Which shear strain between [001] and [010] puts the mean nearest-neighbour distance of HfTaC2 (Pm) at 2.2426 Å, within 0.0020 Å? Calculations with r2SCAN in VASP 6.6.1 settle it. Runs are only available at 0, +1.5, +3 and +4.5 %.

I started at 0 % and got 2.2556 Å. The value from the first run, at the edge of the available settings, is too high. That leaves one direction only, and +1.5 % gives 2.2477 Å. The last two runs, joined by a straight line, put the target near +2.5 %. The closest available, +3 %, gives 2.2357 Å. So the search ends without a match. Between neighbouring settings +1.5 % and +3 % the result passes 2.2426 Å, but neither is close enough. Best is +1.5 %, giving 2.2477 Å. Interpolating linearly, 2.2426 Å would be reached at about +2.1 %.